### Thickness of a film with (110) faces as a control on the electron affinity of ZnO (zinc blende)

We ask at which thickness of a film with (110) faces the electron affinity of ZnO (zinc blende) reaches 3.92 eV, within 0.03 eV, and answer this with PBE0@PBE calculations in GPAW. Structural relaxation had been carried out beforehand with PBE, and these structures were used without change. No settings other than 4.9, 6.5, 8.2 and 9.8 Å were considered in the runs.

A first calculation at 8.2 Å gives a value of 4.32 eV.

The value lies above the target. Since one run alone cannot show the direction, we try 6.5 Å next and obtain 4.21 eV.

That moved toward the target without reaching it. Continuing in the same direction to 4.9 Å gives 3.91 eV.

That result is close enough to the target, so no further runs are needed. In total the search took three runs.